Among 10 films with (001) faces, one is sought whose electron affinity is 3.741 eV within 0.090 eV. Calculations with PBEsol in GPAW 26.7.0 are run on one candidate after another. Earlier calculations give the band gap for each candidate:

```json
[
  {"candidate": "SnTe2(001)", "crystal structure": "Pa-3", "film": "14.9 Å", "band gap (eV)": 0.2},
  {"candidate": "Na3PS4(001)", "crystal structure": "I-43m", "film": "17.3 Å", "band gap (eV)": 2.3},
  {"candidate": "KF(001)", "crystal structure": "rock salt", "film": "16.0 Å", "band gap (eV)": 5.4},
  {"candidate": "KI(001)", "crystal structure": "rock salt", "film": "14.0 Å", "band gap (eV)": 4.0},
  {"candidate": "Sc2Al3N5(001)", "crystal structure": "–", "film": "10 Å, Sc at the surface", "band gap (eV)": 0.3},
  {"candidate": "BaZrS3(001)", "crystal structure": "Pnma", "film": "3.5 Å", "band gap (eV)": 0.6},
  {"candidate": "K3SbS4(001)", "crystal structure": "I-43m", "film": "15.3 Å", "band gap (eV)": 2.1},
  {"candidate": "Na2SO4(001)", "crystal structure": "Fddd", "film": "12.3 Å", "band gap (eV)": 4.9},
  {"candidate": "Si(001)", "crystal structure": "diamond", "film": "8.2 Å, H-capped", "band gap (eV)": 1.4},
  {"candidate": "Sr4H7Cl(001)", "crystal structure": "–", "film": "14 Å, Cl at the surface", "band gap (eV)": 3.1}
]
```

For films with (001) faces, the band gap and the electron affinity have mostly moved in opposite directions in earlier results. So we pick candidates with that in mind.

For Na2SO4(001), the first candidate, the calculation gives 2.095 eV.

The last result sits below the target. Next comes K3SbS4(001), with its smaller band gap of 2.1 eV, and it gives 3.706 eV.

This crystal meets the target, and we stop.